The pressure giving a band gap of 2.969 eV ± 0.005 eV for KScTi2O6 (Pmm2) is sought. Runs are made with PBE in CP2K 2026.2. Prior to these calculations, all structures had been relaxed with PBEsol. No settings other than 0, 5, 10 and 15 GPa can be run.

Starting at 0 GPa, a value of 2.955 eV is found. The first run was made at an end of the available range and gave a value that was too low, so only settings on one side remain. 10 GPa was run next and gave 3.012 eV. The target lies between the results at 0 GPa and 10 GPa, so 5 GPa is taken next. It gives 2.971 eV. The value is within the tolerance, and the search was stopped here, after three runs. Interpolation between the runs puts the exact value of 2.969 eV at about 4.37 GPa.